At which strain along [0001] under uniaxial stress would the volume per atom of ZnO (wurtzite) come to 12.018 Å³, within 0.006 Å³? We answered this with vdW-DF-cx runs in VASP. The available runs covered 0, +0.75, +1.5 and +2.25 % and no other settings.

At 0 %, the first result was 11.945 Å³. The value was too low. Since stretching a crystal usually gives it more volume, the next run used +1.5 %, which gave 12.002 Å³. A straight line through the last two runs reached the target at about +1.92 %. The nearest available setting was +2.25 %, which gave 12.032 Å³. The search ended without a match. +1.5 % and +2.25 % were adjacent settings whose results bracketed 12.018 Å³, yet both fell outside the tolerance. +2.25 % came closest with 12.032 Å³. Linear interpolation put the target at roughly +1.90 %.